In this example, the question is at which biaxial strain in the (010) plane the density of NiPt2IrSi4 (Pm) reaches 11.201 g/cm³, within 0.006 g/cm³. To answer it, we run calculations with PBEsol in Quantum ESPRESSO. Keep in mind that runs can only be done at the following settings: -0.5, 0, +0.5 and +1 %.

Starting at −0.5 %, the result is 11.287 g/cm³. So far the value is too high. Since stretching a crystal usually lowers its density, the next setting should lie on the side this points to, so we try 0 %. It gives 11.243 g/cm³. A straight line through the last two runs reaches the target at about +0.48 %. The nearest available setting is +0.5 %, which gives 11.202 g/cm³. That is within the tolerance of the target, so the search is finished.